### Searching crystals that contain zinc for a chosen volume per atom

Which of 12 crystals that contain zinc has a volume per atom of 18.498 Å³, within 0.600 Å³? We calculate the volume per atom one candidate at a time with MACE-MPA-0 in MACE 0.3.16. The candidates and their known mean atomic masses:

```
candidate           mean atomic mass (u)
ZnFe2HgSb4 (P-3m1)                108.09
Zn2GaAgTe4 (I-42m)                102.34
ZnBe5O6 (Cm)                       17.20
Zn5CdS6 (P3m1)                     52.64
Zn3Ag (P-6m2)                      76.00
LaZn2PC (P4mm)                     62.53
Zn4B3SbO10 (Cm)                    31.98
Zn4Se3O (Cm)                       64.30
ZnO (P4_2/mnm)                     40.69
ZrHfZn2 (P4mm)                    100.12
CaZnCd2O4 (Pm)                     49.28
Zn3BeTe4 (Cc)                      89.44
```

Earlier results on crystals that contain zinc guide the search. In that group, crystals whose mean atomic mass is higher mostly have a larger volume per atom.

1. We start with Zn3Ag, which gives 15.752 Å³.
2. The result falls short of the target. Next comes ZrHfZn2, whose mean atomic mass is higher at 100.12 u, and it yields 18.565 Å³.

With this the target 18.498 Å³ is reached, and this crystal is our answer. The search uses two runs.